### Searching crystals of space group I4/mcm for a wanted Young's modulus

Goal: find a crystal among 11 crystals of space group I4/mcm with a Young's modulus of 217 GPa ± 9 GPa. Each candidate gets its own PBEsol run in the unnamed plane-wave code. The table lists the mean nearest-neighbour distance of each candidate, known from previous calculations.

<table>
<tr><th>candidate</th><th>mean nearest-neighbour distance (Å)</th></tr>
<tr><td>Ta2Ni</td><td>2.54</td></tr>
<tr><td>InAu2</td><td>2.78</td></tr>
<tr><td>Na2Zn</td><td>2.93</td></tr>
<tr><td>CoMo2</td><td>2.46</td></tr>
<tr><td>Th2GaH4</td><td>2.20</td></tr>
<tr><td>Th2AlH4</td><td>2.19</td></tr>
<tr><td>FeBi2</td><td>2.89</td></tr>
<tr><td>V2Co</td><td>2.39</td></tr>
<tr><td>SrB2C2</td><td>1.80</td></tr>
<tr><td>AlInTe2</td><td>2.82</td></tr>
<tr><td>Mn2P</td><td>2.26</td></tr>
</table>

For crystals of space group I4/mcm, previous results show the Young's modulus is mostly lower where the mean nearest-neighbour distance is larger. We use this to pick the next candidate. I started with InAu2, which gives a Young's modulus of 88 GPa. The result is below the target, so the next candidate should have a smaller mean nearest-neighbour distance. Mn2P has 2.26 Å and comes out at 272 GPa. The last two results, joined by a straight line, point to a mean nearest-neighbour distance of about 2.42 Å. Among the candidates left, V2Co is nearest, with 2.39 Å, and gives 194 GPa. Nothing found after three runs. The goal was 217 GPa, and the results point to a mean nearest-neighbour distance somewhere between 2.26 Å and 2.39 Å. No candidate left to try sits in that range. The nearest value came from V2Co, with 194 GPa.